Which of 10 films that contain indium has a surface energy of 0.983 J/m², within 0.020 J/m²? The surface energy is calculated with MACE-MPA-0 in MACE, one candidate at a time. Earlier calculations provide the mean nearest-neighbour distance for each candidate, as listed in the table.

| candidate | crystal structure | film | mean nearest-neighbour distance (Å) |
|---|---|---|---|
| AlInAg2Se4(100) | I-4 | 9.0 Å | 2.46 |
| YSc3InN5(010) | Imm2 | 4.6 Å | 2.20 |
| AlInCO(11-20) | P3m1 | 5.1 Å | 1.95 |
| In2CS(11-20) | P3m1 | 5.7 Å | 2.25 |
| In3AsP2(11-20) | P3m1 | 10.5 Å | 2.56 |
| Sc2GaInO6(10-10) | P-3m1 | 8.7 Å | 2.05 |
| GaInSbN(11-20) | R3m | 3.9 Å | 2.12 |
| In2Si2O7(110) | C2/m | 5.1 Å | 1.73 |
| Al2GaIn2As5(010) | Cm | 6.2 Å | 2.49 |
| Ga3In2As5(11-20) | R3m | 6.2 Å | 2.50 |

Among films that contain indium, earlier results link a larger mean nearest-neighbour distance to a lower surface energy in most cases. This guides the search. We start with Al2GaIn2As5(010). The calculated surface energy is 0.536 J/m². Too low. The next candidate should have a smaller mean nearest-neighbour distance. AlInCO(11-20), at 1.95 Å, gives 0.994 J/m². AlInCO(11-20) gives 0.994 J/m², which meets the target of 0.983 J/m².